Calculations with PBE, carried out in Quantum ESPRESSO, are used to find the pressure at which HfNiSi (half-Heusler) has a density of 9.239 g/cm³, to within 0.020 g/cm³. At settings other than 0, 2, 4 and 8 GPa, no runs could be done.

A first run is made at 0 GPa. It gives 9.014 g/cm³. It is known that pressure raises the density. With the current value too low, the search therefore moves to 2 GPa, where the result is 9.137 g/cm³.

Drawing a straight line through the two most recent results gives an estimate of about 3.7 GPa. At the nearest available setting, 4 GPa, the value is 9.242 g/cm³. With this value the tolerance is met, and the search is complete.

The runs are summarized below in the order in which they were performed.

| pressure (GPa) | density (g/cm³) |
|---|---|
| 0 | 9.014 |
| 2 | 9.137 |
| 4 | 9.242 |